Calculations with PET-OMAD-S in UPET 0.3.1 are used to find the share of P replaced by Sb that gives InP (zinc blende) a volume per atom of 28.90 Å³, with a tolerance of 0.40 Å³. Runs are available at 0, 25, 50, 75 and 100 % and at no intermediate or further settings.

The first calculation is done at 100 % and gives 34.60 Å³.

The first run used a setting at one end of the available range, and the result was too high. Only settings on one side are therefore left, and 75 % was run next. It gave 32.06 Å³.

From the last two runs, a linear estimate gives roughly 44 %. The next run is therefore at 50 %, the nearest possible setting, and gives 29.71 Å³.

The last step did not go far enough, although the direction was correct. The run at 25 % gives 27.50 Å³.

The results for the neighbouring settings 25 % and 50 % enclose 28.90 Å³, but both miss it by more than the tolerance. The search therefore finds no suitable setting. The closest value is 29.71 Å³ for 50 %, and a straight line between the two results gives about 41 %.